This section locates the strain along [001] under uniaxial stress at which the calculated volume per atom of ZrO2 (P4_2/nmc) equals 11.01 Å³, within 0.01 Å³. All runs use PBEsol in Quantum ESPRESSO. The accessible settings are restricted to -1, 0, +1 and +2 %.

The search begins at 0 %, with a result of 11.09 Å³.

The value obtained so far is too high. It is known that stretching a crystal usually gives it more volume, so the search moves to −1 % and obtains 11.01 Å³. This value falls inside the tolerance, which concludes the search.